Ba2LaRuO6 (P-1): setting the volume per atom by pressure

The aim is to find the pressure at which the volume per atom of Ba2LaRuO6 (P-1) reaches 14.1 Å³, to within 0.1 Å³. Calculations with HSE06 in the unnamed plane-wave code are used for this. The available settings are limited to 0, 4, 8 and 16 GPa.

The search starts at 8 GPa, which gives 14.7 Å³. The value so far is too high. Since pressure lowers the volume per atom, the next setting is 16 GPa, which gives 14.1 Å³. The result is close enough to the target, and no further runs are needed.